Using PBE in SIESTA, I search for the biaxial strain in its plane that gives CrGeTe3 (single layer) an ionisation energy of 5.057 eV, with a tolerance of 0.030 eV. Runs are possible at 0, +1.2, +2.4 and +3.6 %, and at no settings outside this list.

The run at +3.6 % comes first and gives 5.364 eV.
Because the first run, at the end of the range, gave a value that was too high, I could only move in one direction. I chose +2.4 % and obtained 5.255 eV.
A linear estimate from the last two runs puts the target near +0.2 %, so I run at 0 %, the closest setting available. It gives 5.000 eV.
The results at 0 % and +2.4 % bracket the target. A run at +1.2 %, in between, gives 5.134 eV.
No setting meets the target. Settings 0 % and +1.2 % are neighbours, and 5.057 eV falls between their results, yet both miss by more than the tolerance. I report 0 % as the closest, at 5.000 eV, and note that linear interpolation puts the target near +0.5 %.